The goal is the thickness of a film with (110) faces that brings the band gap of Na2Se (antifluorite) to 2.092 eV, within 0.009 eV. We calculate with PBE in Quantum ESPRESSO 7.5. For this question, the data set offers runs at 4.8, 9.7, 14.5 and 19.4 Å and nowhere else.

We start at 19.4 Å and obtain 1.899 eV. A value that is too low at the outermost setting leaves only one direction open. The search therefore tries 14.5 Å next and obtains 1.930 eV. The value moves toward the target without reaching it. We continue to 4.8 Å and obtain 2.088 eV. This lies within the tolerance, so the search stops.